Calculations with G0W0@PBE in VASP 6.6.1 are used to find the biaxial strain in the (0001) plane at which the minimum direct gap of InAlN2 (P3m1) equals 2.056 eV within 0.004 eV. The structures used here had earlier been relaxed with LDA. The available settings are -1.5, -0.75, 0, +0.75 and +1.5 %. No other setting can be run.

Starting at 0 %, the result is 2.036 eV. Too low, but the direction is not yet clear from a single run. A second run at +1.5 % gives 2.068 eV. By a straight line through the last two runs, the target lies at about +0.94 %. Taking the nearest setting, +0.75 %, the result is 2.057 eV. Since the result is within the tolerance, the search ends.